From a set of 14 crystals that contain iron, a crystal with a density of 8.58 g/cm³ (tolerance 0.20 g/cm³) is sought. The calculations are carried out with EAM in LAMMPS, for one candidate at a time. For all candidates, the mean atomic mass is available in advance, as shown below.

```
candidate	mean atomic mass (u)
FeCoNiPt (Pmm2)	92
FeNi4Pt (P3m1)	81
Fe6CoPt (Amm2)	74
Fe2Co2Ni3Pt (I4mm)	75
FeCoNiPt (P4mm)	92
FePd3Pt4 (P-4m2)	144
FeNi (Fmmm)	57
Fe3CoNi5Pt3 (Pmmm)	92
Fe2CoPd (Pmmm)	69
Fe2CoPd (I4/mmm)	69
Fe2NiPd (P3m1)	69
Fe5Co6CuPt2 (P4mm)	78
Fe4CoNi2Cu (P4/mmm)	58
Fe2Ni2Mo (C2/m)	65
```

Previous results for crystals that contain iron suggest that the density is mostly higher when the mean atomic mass is higher, and the candidates are chosen accordingly.

For the first candidate, FeCoNiPt (Pmm2), the calculation yields 13.00 g/cm³. That is too high, so the next candidate has a lower mean atomic mass: FeNi, at 57 u. It gives 8.43 g/cm³. This lies within the tolerance around the target of 8.58 g/cm³, so this crystal is the one sought. The search required two runs.